The task is to find a lattice parameter a of 6.57 Å, within 0.03 Å, among 9 crystals of space group I-42m that contain selenium. Candidates are calculated one at a time using SevenNet-l3i5 in SevenNet. The following table gives the known mean atomic mass for all candidates.

| candidate | mean atomic mass (u) |
|---|---|
| FeCu2SnSe4 | 77.19 |
| TiCdCu2Se4 | 75.41 |
| GaInCu2Se4 | 78.44 |
| BaZrAl2Se6 | 75.63 |
| CdCu2SnSe4 | 84.26 |
| Zn4TeSe2S | 72.39 |
| Al4SeCN2 | 28.37 |
| Zr3HfSe8 | 90.33 |
| ZrCdCu2Se4 | 80.83 |

Among crystals of space group I-42m that contain selenium, a higher mean atomic mass has mostly gone with a larger lattice parameter a in earlier results, and the search uses this as a guide.

1. We begin with TiCdCu2Se4, which gives 5.82 Å.
2. The value is short of the target, so we pick Zr3HfSe8, whose mean atomic mass is higher at 90.33 u. The calculation gives 6.58 Å.

With this, the crystal that was looked for is found.